A search among crystals of space group P3m1 for a chosen effective hole mass

Among 15 crystals of space group P3m1, we look for an effective hole mass of 0.680 mₑ, within 0.030 mₑ. Calculations with r2SCAN in GPAW test the candidates one after another.

From earlier calculations, we already have the band gap for each candidate:

| candidate | band gap (eV) |
|---|---|
| AlGeP | 1.02 |
| HgPb3S4 | 1.09 |
| Ga2BP3 | 1.08 |
| Zn5HgTe6 | 0.97 |
| Al2BAs3 | 0.50 |
| ZnCdHgTe3 | 0.60 |
| ScAl3N4 | 3.44 |
| Sr4Al3GaSi4H4 | 0.68 |
| LuAl3N4 | 3.34 |
| ZrSi2C3 | 0.35 |
| CuSbS2 | 0.51 |
| Al4SbAs3 | 1.09 |
| Si7PbC8 | 0.36 |
| MgCd2HgS4 | 1.23 |
| MgPbS2 | 1.43 |

We can use a trend here. Earlier results for crystals of space group P3m1 show that the effective hole mass is mostly larger where the band gap is larger. This points to the next candidate. The search begins with Ga2BP3. It gives 0.243 mₑ. Below target, so the search turns to a larger band gap. MgPbS2 has 1.43 eV and gives 0.662 mₑ. That is close enough to 0.680 mₑ. The search ends after two runs.